# Search over biaxial strain in the (001) plane for a target mean nearest-neighbour distance in AlBN2 (Cm)

We looked for the biaxial strain in the (001) plane at which AlBN2 (Cm) has a mean nearest-neighbour distance of 1.5876 Å, to within 0.0004 Å, using PET-OMat-S in UPET. The possible settings were -1, -0.5, 0, +0.5 and +1 %, and runs were restricted to these.

The search began at 0 %. The result was 1.5923 Å. Because stretching a crystal usually moves its atoms apart and the last result was too high, the next setting followed directly: −0.5 %. Its run gave 1.5900 Å. The last two runs, joined by a straight line, pointed to about −1.02 %. The next run was at −1 %, the nearest available setting, and gave 1.5874 Å. This was close enough to 1.5876 Å, which ended the search after three runs.